For MgO (rock salt), the Young's modulus is to be brought to 112.0 GPa, within 8.0 GPa, by choosing the share of Mg replaced by Cd. Calculations with MACE-MPA-0 in MACE 0.3.16 at different settings settle the question. Calculations are available only at 0, 25, 50, 75 and 100 %, so the answer has to be chosen from among these settings.

We begin at 50 % and obtain 165.2 GPa. This is too high, and with a single run it is not clear which way to go, so a second run is made at 0 %. It gives 272.7 GPa. On a straight line through the last two points, the target lies at about 75 %. The closest setting we can use is 75 %, and there the result is 135.9 GPa. This moved towards the target but fell short, so we go further, to 100 %, and obtain 113.4 GPa. This meets the target of 112.0 GPa within the tolerance, which ends the search.